At which biaxial strain in the (0001) plane does WMoTe4 (P-3m1) reach a volume per atom of 24.8 Å³, within 0.1 Å³? I worked this out with rev-vdW-DF2 calculations in VASP. The setup allows runs at -1.5, -0.75, 0, +0.75 and +1.5 %, but not at any other setting.

The run at +1.5 % came first, with 25.9 Å³.

With the current value too high, and given that stretching a crystal usually gives it more volume, the sensible next step was 0 %. It produced 25.4 Å³.

A linear estimate from the last two runs gives about −1.80 %. Running at −1.5 %, the nearest setting available, gave 24.8 Å³.

That was close enough, so the search ended after three runs.